YGaInN3 (C2/m): finding the right pressure for a target lattice parameter a

So for YGaInN3 (C2/m), we're looking for the pressure where the lattice parameter a comes out at 14.066 Å, within 0.020 Å. The runs are MACE-MPA-0, done in MACE 0.3.16. The choices are 0, 3, 6 and 12 GPa. Those are the only settings we can run.

Let's begin at 0 GPa. We get 14.467 Å. Our value is too high. Because pressure usually shortens the lattice parameters, the next step is 3 GPa. It gives 14.348 Å.

Put a straight line through those two points. The target sits at roughly 10.1 GPa. We run 12 GPa, the nearest setting, and get 14.072 Å. That is close enough to 14.066 Å. The search is done after three runs.